The aim is to find, among 10 crystals of the NiAs type, one with a basal-plane phonon-limited resistivity at 300 K of 8.9 μΩ cm to within 2.0 μΩ cm. Each candidate is calculated in turn with r2SCAN in the unnamed plane-wave code. The table lists the Fermi velocity for each candidate, taken from earlier calculations.

| candidate | mean Fermi velocity (×10⁵ m/s) |
|---|---|
| TiAl | 3.236 |
| AuSn | 11.854 |
| AlAg | 8.578 |
| VAs | 2.055 |
| WP | 7.228 |
| ScS | 3.888 |
| ScSe | 4.067 |
| NbC | 4.485 |
| CuSn | 11.946 |
| PdSe | 5.068 |

Candidates are chosen using a trend seen in earlier results for crystals of the NiAs type. Those with a higher Fermi velocity mostly show a lower basal-plane phonon-limited resistivity at 300 K.

The first result, for TiAl, is 28.8 μΩ cm.

The result exceeds the target. We move to a higher Fermi velocity and take AlAg (8.578 ×10⁵ m/s), which yields 9.4 μΩ cm.

That meets the target of 8.9 μΩ cm within the tolerance. The search ends here, after two runs.